I want to find the biaxial strain in the (0001) plane at which SiC (P3m1) has a minimum direct gap of 2.975 eV, within 0.005 eV. For this, I run LDA calculations in VASP. Before these calculations, I had relaxed the crystal structures with PBEsol. I can run the calculations only at the following settings: 0, +1.2, +2.4 and +3.6 %.

Run 1 is at 0 %. It gives 3.073 eV. +1.2 % is my second choice: the first run sat at one end of the available settings and returned a value that was too high, so the remaining options all lie on one side. The run with +1.2 % gives 3.067 eV. I continue further in the same direction, to +2.4 %. The result is 3.037 eV. Moving in the same direction, I run next at +3.6 % and obtain 2.973 eV. That meets the target of 2.975 eV within the tolerance, and the search ends after four runs.

All runs described so far are summarized below in the order in which I carried them out.

```json
[
  {"strain (%)": 0, "minimum direct gap (eV)": 3.073},
  {"strain (%)": 1.2, "minimum direct gap (eV)": 3.067},
  {"strain (%)": 2.4, "minimum direct gap (eV)": 3.037},
  {"strain (%)": 3.6, "minimum direct gap (eV)": 2.973}
]
```